Which of 13 sheets that contain bismuth has an electron affinity of 4.77 eV within 0.03 eV? Electron affinity is calculated one candidate at a time with HSE06@PBE in GPAW 26.7.0. Prior structure relaxation: r2SCAN.

Earlier calculations give the band gap of each candidate:

```
candidate     band gap (eV)
BiBr3                 3.780
BiCl3                 4.291
GeBiSbS4              1.060
GeBiSbSe4             1.042
Bi2Sb2Te3Se3          0.778
BiSbSe3               1.119
Bi2Sb2TeSe5           1.074
BiSbS3                1.424
GeBiSbTe4             1.207
BiOF                  5.176
BiBrO                 3.349
Bi2Sb2Te4SeS          1.174
BiClO                 3.741
```

In earlier results for sheets that contain bismuth, band gaps and electron affinities mostly move in opposite directions: a larger band gap usually means a smaller electron affinity. This guides the choice. Candidate 1 is GeBiSbS4, with an electron affinity of 4.85 eV. The value is above the target, so the next candidate has a larger band gap. This is GeBiSbTe4 (1.207 eV), which gives 4.01 eV. Since the result falls short, the next pick has a smaller band gap: Bi2Sb2TeSe5 at 1.074 eV, yielding 4.78 eV. This crystal is the one looked for, and the search ends here.